**Finding the biaxial strain in the (001) plane that gives YSc2N3 (C2/m) the wanted density**

Problem: at which biaxial strain in the (001) plane does the density of YSc2N3 (C2/m) reach 4.860 g/cm³, to within 0.006 g/cm³? We answer this with r2SCAN calculations in the unnamed code. Keep in mind that calculations are available only at 0, +0.5, +1 and +1.5 %, so the answer has to be one of these settings.

Starting at +1 %, we find 4.821 g/cm³.

So far the result is too low. Recall that stretching a crystal usually lowers its density. Following that, we try +0.5 % next and obtain 4.858 g/cm³.

This meets the target of 4.860 g/cm³ within the tolerance, so no further runs are needed.